We want to find the biaxial strain in the (110) plane at which Na2Se (antifluorite) has a band gap of 2.78 eV, allowing a tolerance of 0.01 eV. The calculations use HSE06@PBE in GPAW. The geometries were taken from an earlier relaxation with PBEsol. We were able to run the calculations at -2, -1, 0, +1 and +2 %, and at no other settings.

At 0 %, the starting point, the result is 2.93 eV. Because the value lies above the target and the direction is not yet known, we add a run at +1 %. It yields 2.86 eV. Drawing a straight line through the two most recent points gives roughly +2.1 % for the target. The closest setting we can use is +2 %, and it yields 2.78 eV. This is within the tolerance of the target, so the search ends here.

The table below lists all runs described above, in the order in which they were made.

```
strain (%)	band gap (eV)
0	2.93
1	2.86
2	2.78
```